For Si3SnO8 (C2), what pressure gives a volume per atom of 11.72 Å³ within 0.10 Å³? Calculations with PBEsol, done in VASP 6.6.1, will tell us. Keep in mind that the search is limited to the settings 0, 3, 6 and 9 GPa, because runs can only be carried out at these.

Our first calculation is at 0 GPa. The result is 15.62 Å³. The result so far is too high. Since pressure lowers the volume per atom, the next setting should lie on the side that corrects this, so we ran 6 GPa, which gave 11.98 Å³.

We moved in the right direction but stopped short of the target. Going on to 9 GPa gives 11.26 Å³. The search ends without a setting that meets the target. The target of 11.72 Å³ lies between the results for 6 GPa and 9 GPa, which are neighbouring settings, but neither result is within the tolerance. The closer of the two is 6 GPa, with 11.98 Å³. A straight line between the two results reaches the target at about 7.1 GPa.